The aim is to find the pressure at which the density of Al3As2P (P3m1) reaches 3.460 g/cm³, to within 0.009 g/cm³. This is answered with GFN1-xTB calculations in tblite 0.8.0. It should be borne in mind that the workflow permits runs at 0, 1, 2, 3 and 4 GPa alone.

At 1 GPa, the starting point, the result is 3.415 g/cm³.

It is known that pressure raises the density. With the present value too low, the search therefore moves to 2 GPa, which returns 3.460 g/cm³.

That lies within tolerance of the target of 3.460 g/cm³, and the search stops after two runs.